Objective: find the share of Se replaced by S at which the band gap of Mg5TeSe4 (I4/m) reaches 2.19 eV within 0.03 eV. Each run is an r2SCAN calculation in VASP. Runs are available only at the following settings: 0, 25, 50, 75 and 100 %.

The first run is made at 0 % and gives 2.06 eV. The initial run, at the outermost available setting, gave a value that is too low. One side of the range is left. 25 % is tried next and yields 2.18 eV. The search is terminated: the tolerance is satisfied after two runs.